### The biaxial strain in the (0001) plane at which ZrHfTiN3 (P-6m2) attains a prescribed strain normal to the plane

For ZrHfTiN3 (P-6m2), the biaxial strain in the (0001) plane is sought at which the strain normal to the plane equals -0.4 % within a tolerance of 0.1 %. The calculations use PET-OMAD-S in UPET 0.3.1. At settings other than -1, -0.5, +0.5 and +1 %, no runs could be done.

At +0.5 %, the first calculation yields -0.2 %. The current result is too high, and a crystal that is stretched in a plane usually gets thinner across it. This fixes the side on which the next setting is chosen. At +1 % the calculation gives -0.5 %. This result is close enough to the target of -0.4 %, so the search stops here, after two runs in total. By interpolation between the runs, the setting that gives exactly -0.4 % is about +0.833 %.